# Finding the pressure that gives InAuO (P-42m) a chosen density

My aim was to find the pressure for which the density of InAuO (P-42m) comes to 9.748 g/cm³ with an accuracy of 0.040 g/cm³. I did this with PBEsol in the unnamed code. My calculations are limited to the settings 0, 2, 4 and 6 GPa.

The first calculation was at 0 GPa, and the result was 9.234 g/cm³. Because pressure raises the density, and my value was too low, I tried 2 GPa next and obtained 9.492 g/cm³. A straight line through the last two runs reaches the target at about 4.0 GPa. The nearest setting I could use was 4 GPa, and it gave 9.728 g/cm³. Since this lies within the tolerance, I took it as the final result and stopped.